We seek, among 15 sheets that contain bismuth, a crystal whose ionisation energy is 5.065 eV to within 0.030 eV. Each candidate is calculated in turn using LDA in CP2K.

Earlier calculations give the following values of mean nearest-neighbour distance for the candidates.

| candidate | form | mean nearest-neighbour distance (Å) |
|---|---|---|
| Bi4Te3S3 | single layer | 2.888 |
| BiSb3Te4Se2 | single layer | 2.961 |
| BiSbSeS2 | single layer | 2.733 |
| Bi2Te2S | 2 layers | 2.956 |
| Bi2Se2S | 2 layers | 2.852 |
| BiAs3Te4Se2 | single layer | 2.796 |
| Bi2Sb2Se3S3 | single layer | 2.746 |
| BiSbTe3 | 2 layers | 3.015 |
| GeBiSbTe4 | 2 layers | 2.981 |
| Bi2Se3 | 2 layers | 2.879 |
| SnBi2Te4 | single layer | 3.064 |
| Bi2Sb4Te3Se6 | single layer | 2.850 |
| GeBi2Te4 | 2 layers | 3.000 |
| SnBiSbTe4 | 2 layers | 3.051 |
| YBiI6 | 2 layers | 2.986 |

For sheets that contain bismuth, earlier results indicate that the ionisation energy is mostly lower where the mean nearest-neighbour distance is larger. The choice of candidates follows this trend.

1. The first run concerns SnBiSbTe4 and gives 4.937 eV.
2. The result falls short of the target. We therefore choose BiSbTe3, whose mean nearest-neighbour distance is smaller (3.015 Å), and obtain 5.074 eV.

Since this agrees with the target 5.065 eV, the crystal sought has been found.